You vary the biaxial strain in the (001) plane for KTaO3 (cubic perovskite) until its minimum direct gap comes to 5.11 eV within 0.01 eV. The calculations run in GPAW with PBE0@PBE. All calculations use geometries relaxed beforehand with PBEsol. Only the settings -1.6, -0.8, 0, +0.8 and +1.6 % are available for runs.

A first calculation at +0.8 % gives 5.15 eV.

Too high, and with only one point you cannot tell the direction. The next run, at +1.6 %, gives 5.11 eV. That meets the target within the tolerance. The search ends here, after two runs.